Calculations with PBEsol in Quantum ESPRESSO were used to establish at which pressure the lattice parameter c of Ti2GeC (P6_3/mmc) comes to 12.73 Å, with a tolerance of 0.01 Å. Of all conceivable settings, runs are possible only at 0, 3, 6, 9 and 12 GPa.

The search was started at 0 GPa, where a value of 12.88 Å was obtained. Because pressure usually shortens the lattice parameters, a result that is too high indicates on which side the next setting lies. 3 GPa was therefore run, giving 12.81 Å. From a straight line through the last two points, the target is expected at approximately 6.4 GPa, so the nearest available setting, 6 GPa, was used next, giving 12.75 Å. Since the target was approached but not reached, the setting was taken further to 12 GPa, where 12.64 Å was obtained. With the target between the values at 6 GPa and 12 GPa, an intermediate setting of 9 GPa was chosen. This yielded 12.70 Å. Between 6 GPa and 9 GPa, two adjacent settings, the target of 12.73 Å is crossed, but neither result is close enough to it. The nearest value is 12.75 Å, for 6 GPa. By linear interpolation, the target would be reached at about 7.2 GPa.